# A search among crystals that contain niobium for a given transverse speed of sound: progress report

Which of the 10 crystals that contain niobium reaches a transverse speed of sound of 4.86 km/s, within 0.10 km/s? We answer this by calculating candidates one at a time with PBE in the unnamed plane-wave code.

For each candidate, the volume per atom is known from previous calculations, as listed below.

```
candidate           volume per atom (Å³)
Sr2NbSnO6 (P4/mmm)                 13.89
KLaNb2O6 (P4/mmm)                  13.34
TaNb3P4 (C2)                       15.97
Nb2ZnCdO7 (C2)                     14.93
Sr2NbBiO6 (Amm2)                   23.95
Ca2NbBiO6 (Amm2)                   21.77
NbN (wurtzite)                     13.24
NbSbO4 (Pnna)                      14.28
TaNb3N4 (Pmm2)                     10.95
TaNb2N3 (Cm)                       10.95
```

We let earlier results guide the search. For crystals that contain niobium, those with a larger volume per atom have mostly shown a lower transverse speed of sound. The search begins with Nb2ZnCdO7, with a transverse speed of sound of 2.01 km/s. The result is below the target, which points to a crystal with a smaller volume per atom. Next is TaNb3N4 (10.95 Å³), giving 4.92 km/s. This crystal meets the target within the tolerance, so no further candidates were needed after two runs.